### Search for a given surface energy among films that contain titanium

The question addressed here is which of 13 films that contain titanium has a surface energy of 0.27 J/m², within 0.04 J/m². The surface energy is calculated for one candidate at a time with CHGNet 0.3.0 in the chgnet package.

The mean nearest-neighbour distances of the candidates are known from previous calculations and are given below.

```
candidate,crystal structure,film,mean nearest-neighbour distance (Å)
TiNi(010),P2_1/m,9.9 Å,2.4929
Ti2O3(0001),R-3c,4.7 Å,1.8779
HfTiO4(100),C2,4.8 Å,1.8728
TiCo(110),CsCl type,6.3 Å,2.5133
Ti4CuAg(110),P4/mmm,4.1 Å,2.7015
TiGe2O6(001),C2,17.6 Å,1.7659
Li2TiCoO4(010),C2/m,5.9 Å,1.9231
TiTaCoRu(110),P4mm,6.4 Å,2.5580
TiNbO4(100),I-4m2,3.9 Å,1.9174
Ti2SnC(11-20),P6_3/mmc,7.9 Å,2.2832
TiO2(10-11),P6_222,7.8 Å,1.8241
TiAl4(001),Immm,21.1 Å,2.7550
Ti4O5(100),I4/m,13.3 Å,2.0115
```

In films that contain titanium, a larger mean nearest-neighbour distance has usually been associated with a higher surface energy. This observation, limited to films that contain titanium, guides the order in which candidates are examined.

1. The search begins with TiAl4(001), for which the calculation gives 0.70 J/m².
2. Because this value is above the target, the next calculation concerns Ti2SnC(11-20), whose mean nearest-neighbour distance is smaller, at 2.2832 Å. It returns 1.41 J/m².
3. The calculation for Ti2SnC(11-20) departs from the target rather than approaching it. This indicates that other factors besides the mean nearest-neighbour distance play a part. The search goes on. As the result is too high, TiGe2O6(001) is chosen next, its mean nearest-neighbour distance of 1.7659 Å being smaller. It produces 0.26 J/m².

The value lies within the tolerance of the target, and the crystal sought has been identified after three runs.